Using UPET 0.3.1 with PET-OMAD-S, the minimum optical phonon frequency is calculated for candidates from 11 crystals of space group Pa-3, one at a time, until one reaches 38 cm⁻¹ within 4 cm⁻¹.

The table below lists the known mean atomic mass of each candidate.

```
candidate  mean atomic mass (u)
FeSe2                     71.26
NiP2                      40.21
IrSe2                    116.72
RhSe2                     86.95
AuSb2                    146.83
PdS2                      56.85
CoSe2                     72.29
PdSb2                    116.65
FeTe2                    103.68
MgTe2                     93.17
PtBi2                    204.35
```

In earlier work on crystals of space group Pa-3, those with a higher mean atomic mass were mostly found to have a lower minimum optical phonon frequency. Candidates are picked with this in mind. The search starts with NiP2, which gives 148 cm⁻¹. The result lies above the target. The next choice, PtBi2, has a higher mean atomic mass of 204.35 u and gives 39 cm⁻¹. That matches the target of 38 cm⁻¹ to within tolerance, so this crystal is the one sought, found after two runs.